At which strain along [1-100] under uniaxial stress does the mean nearest-neighbour distance of W3Mo5N8 (P-3m1) reach 2.1343 Å, within 0.0010 Å? To answer this I ran calculations with r2SCAN in VASP 6.6.1. The calculations can only be carried out at -3, -2, -1 and 0 %, so the answer is limited to these settings.

A first run at 0 % gave a value of 2.1562 Å. It is known that stretching a crystal usually moves its atoms apart. As the value was too high, the next run used -1 %, and the result was 2.1489 Å. A linear estimate from the last two runs places the target at about -3.0 %. I ran the nearest available setting, -3 %, and obtained 2.1349 Å. With this result the target is met within the tolerance, after three runs.

For completeness, the table below gives every run, in the order in which it was carried out.

| strain (%) | mean nearest-neighbour distance (Å) |
|---|---|
| 0 | 2.1562 |
| -1 | 2.1489 |
| -3 | 2.1349 |